Task: among 10 films with (10-10) faces, locate one whose ionisation energy lies within 0.1 eV of 3.8 eV. Each candidate gets its own PBE calculation in ABINIT.

Below, the table gives each candidate with its band gap from earlier calculations.

| candidate | crystal structure | film | band gap (eV) |
|---|---|---|---|
| Hg2SeS(10-10) | P6_3mc | 3.8 Å | 0.53 |
| GaN(10-10) | wurtzite | 5.6 Å | 1.79 |
| SiC(10-10) | wurtzite | 13.4 Å, H-capped | 2.64 |
| MgTe(10-10) | wurtzite | 16.0 Å | 2.40 |
| K3I2Br(10-10) | P-3m1 | 12.9 Å | 2.61 |
| AlN(10-10) | wurtzite | 13.5 Å | 2.67 |
| BN(10-10) | wurtzite | 11.1 Å | 3.85 |
| Al5GaN6(10-10) | P31m | 4.7 Å | 1.90 |
| Sc2InN3(10-10) | P-3m1 | 11.3 Å | 0.34 |
| ZrSiC2(10-10) | P6_3mc | 8.8 Å | 0.47 |

Earlier results for films with (10-10) faces show that those with a larger band gap mostly have a higher ionisation energy. This guides the choice of candidates.

First candidate: K3I2Br(10-10). Its ionisation energy comes out at 4.7 eV.

Too high. We pick GaN(10-10) with a smaller band gap of 1.79 eV and obtain 5.7 eV.

GaN(10-10) goes the wrong way despite its band gap. The band gap alone does not decide the outcome, and the search goes on. We need a lower value and turn to Sc2InN3(10-10), with a smaller band gap of 0.34 eV. It returns 3.8 eV.

This is the crystal we want, and the search ends.